At what biaxial strain in the (001) plane does the longitudinal speed of sound of Sc3AlN4 (I4/mmm) come to 10.04 km/s, within a tolerance of 0.02 km/s? Calculations with PBEsol in Quantum ESPRESSO are used to find out. Calculations for this entry are available only at -1, -0.5, 0, +0.5 and +1 %.

Starting at −0.5 %, the calculation gives 10.22 km/s. The result is above what is sought. To learn which way the setting should change, a second calculation is done at −1 %, which gives 10.31 km/s. A straight line through the last two runs reaches the target at about +0.50 %. The nearest available setting is +0.5 %, which gives 10.04 km/s. This result lies within the tolerance, and the search ends.

For reference, every run mentioned so far appears below, in the sequence in which it was performed.

| strain (%) | longitudinal speed of sound (km/s) |
|---|---|
| −0.5 | 10.22 |
| −1 | 10.31 |
| 0.5 | 10.04 |